Which of 11 crystals of four elements has an elastic constant C11 of 123.1 GPa, within 10.0 GPa? The elastic constant C11 is calculated with PBEsol in VASP 6.6.1, one candidate at a time.

For each candidate, the formation energy comes from earlier calculations. They are listed below.

```json
[
  {"candidate": "TiNb2CN2 (I4/mmm)", "formation energy (eV/atom)": -1.2171},
  {"candidate": "LiSiBSe4 (I-4)", "formation energy (eV/atom)": -0.4953},
  {"candidate": "AlGa4As2P3 (R3m)", "formation energy (eV/atom)": -0.3914},
  {"candidate": "Sc2AlInN4 (I4/mmm)", "formation energy (eV/atom)": -1.2311},
  {"candidate": "AgBiTeO (P4/nmm)", "formation energy (eV/atom)": -0.6194},
  {"candidate": "Zn3CdTe3Se (P3m1)", "formation energy (eV/atom)": -0.4085},
  {"candidate": "CaMgZnO3 (P3m1)", "formation energy (eV/atom)": -2.2752},
  {"candidate": "Mg2CdTe2Se (P3m1)", "formation energy (eV/atom)": -0.7800},
  {"candidate": "SnPb4Se3S2 (R-3m)", "formation energy (eV/atom)": -0.5231},
  {"candidate": "Ba2TiNbO6 (Fm-3m)", "formation energy (eV/atom)": -3.1202},
  {"candidate": "Be3CdSeS3 (P3m1)", "formation energy (eV/atom)": -0.8219}
]
```

Among crystals of four elements, a higher formation energy usually goes with a lower elastic constant C11. The search uses this as a guide.

Starting with SnPb4Se3S2, we get 96.4 GPa. This is below the target. A candidate with a lower formation energy should help, and AgBiTeO has one, at -0.6194 eV/atom. Its result is 127.9 GPa. That makes this crystal the answer. It took two runs to find it.